## Fermi velocity of Al2NiCu (P4/mmm) as a function of strain along [001] under uniaxial stress

This section finds the strain along [001] under uniaxial stress giving Al2NiCu (P4/mmm) a Fermi velocity of 9.153 ×10⁵ m/s, within 0.007 ×10⁵ m/s, using PBEsol calculations in Elk. The data set contains runs at 0, +1, +2 and +3 % and at no other settings.

Run 1: 0 %, result 9.285 ×10⁵ m/s. +1 % is run second. The first run used an extreme setting and gave too high a value, which leaves only settings on one side. The value for +1 % is 9.232 ×10⁵ m/s. The change was in the right direction but short of the target. At +3 %, the result is 9.154 ×10⁵ m/s. The result matches 9.153 ×10⁵ m/s within the tolerance. The search ends after three runs.